To settle which biaxial strain in the (0001) plane yields a minimum direct gap of 0.690 eV for WMoSeS3 (P3m1), within 0.030 eV, a series of GLLB-SC calculations was run in GPAW 26.7.0. The geometry of each crystal came from an earlier relaxation with PBE+D3(BJ), a method other than the one used for the values here. Runs are available at -1.6, -0.8, 0, +0.8 and +1.6 % and at no other settings.

The first run, at 0 %, gives 0.947 eV. Since the value is too high and the direction is not yet known, a second run is made at +1.6 %. It yields 0.637 eV. The target lies between the results at 0 % and +1.6 %, so the next run is made at +0.8 %, which falls between the two. It gives 0.786 eV. No available setting delivers the target of 0.690 eV within the tolerance. It lies between the results of the neighbouring settings +0.8 % and +1.6 %, of which +1.6 % is closer at 0.637 eV. Drawing a straight line between those two results suggests the target would be met at around +1.32 %.